To find where the maximum zone-centre phonon frequency without LO shift of Mg2As2O7 (C2/m) equals 973.9 cm⁻¹ within 4.0 cm⁻¹, we vary the biaxial strain in the (010) plane and calculate each setting with PET-OMat-S in UPET. We compute this quantity only at -3, -1.5, 0, +1.5 and +3 %.

Starting at 0 %, we obtain a value of 948.3 cm⁻¹. The value falls short of the target. Since one run does not reveal the direction, we calculate a second point at +1.5 % and obtain 927.6 cm⁻¹.

A linear estimate from the last two runs puts the target near −1.9 %, so we run at −1.5 %, the closest available setting, and obtain 963.6 cm⁻¹. Drawing a straight line through the two latest results places the target at about −2.4 %. At the nearest setting, −3 %, we find 976.2 cm⁻¹. With this value inside the tolerance around the target of 973.9 cm⁻¹, the search concludes.